Finding the biaxial strain in the (0001) plane that gives InAs (wurtzite) a chosen strain normal to the plane

This section finds the biaxial strain in the (0001) plane at which InAs (wurtzite) has a strain normal to the plane of -0.854 %, within 0.200 %. The runs use GFN1-xTB in tblite 0.8.0. Values can be obtained at -2, -1, +1 and +2 %, but not in between.

The first run, at +2 %, gives -1.599 %. The next run uses -1 % and gives 0.847 %. This choice follows from the last result, which was too low, and from the fact that a crystal that is stretched in a plane usually gets thinner across it.

A linear estimate from the last two runs puts the target near +1.1 %. The closest available setting is +1 %, which gives -0.792 %. This meets the target of -0.854 % within the tolerance. The search is complete.

All runs described above are collected in the following table. They appear in the order of calculation.

| strain (%) | normal strain (%) |
|---|---|
| 2 | -1.599 |
| -1 | 0.847 |
| 1 | -0.792 |